The task is to locate the pressure for which the mean nearest-neighbour distance of ScAlO3 (R32) equals 1.9720 Å, with a tolerance of 0.0010 Å. All runs use MACE-MPA-0 in MACE 0.3.16. Calculations are available only at 0, 2, 4 and 8 GPa, so the question can be answered only for these settings.

Starting at 4 GPa, the calculation returns 1.9582 Å. Given that pressure usually brings the atoms closer together, and that the present value is too low, the setting 2 GPa follows. Its result is 1.9649 Å. Drawing a straight line through the two most recent results puts the target near -0.1 GPa. The closest setting that can be used, 0 GPa, yields 1.9720 Å. With 1.9720 Å at 0 GPa, the target of 1.9720 Å is met, and three runs were needed.